For Sr2P2CCl2 (C2/m), the question was at which biaxial strain in the (001) plane its volume per atom would equal 26.16 Å³, to within 0.04 Å³. Runs with PET-OMat-S+D3(BJ) in UPET 0.3.1 were made to answer it. Runs were possible at -3, -2, -1 and 0 % and at no intermediate or further settings.

The first run, at -2 %, gave 26.07 Å³. The value so far was too low. Since stretching a crystal usually gives it more volume, the next run used 0 %, which gave 26.49 Å³. The runs at -2 % and 0 % lay on either side of the target, so -1 % was tried next. The result was 26.28 Å³. The target of 26.16 Å³ lay between the results for -2 % and -1 %, which were neighbouring settings, but neither result was within the tolerance. The closer of the two was -2 %, with 26.07 Å³. A straight line between the two results reached the target at about -1.6 %.

For reference, the runs were gathered in the following table in chronological order.

| strain (%) | volume per atom (Å³) |
|---|---|
| -2 | 26.07 |
| 0 | 26.49 |
| -1 | 26.28 |